Goal for Ti6GaBSb (P-6): find the pressure that gives a lattice parameter a of 6.786 Å, to within 0.010 Å. Runs are done in VASP 6.6.1 at the PBE level. Calculations are limited to 0, 4, 8, 12 and 16 GPa.

Beginning with 0 GPa, the value comes out at 7.003 Å.

Current value too high. As pressure usually shortens the lattice parameters, 8 GPa is the setting to try now. It gives 6.883 Å.

A straight line through the last two runs reaches the target at about 14.5 GPa. The nearest available setting is 16 GPa, which gives 6.787 Å.

Close enough to 6.786 Å. Stopped after three runs.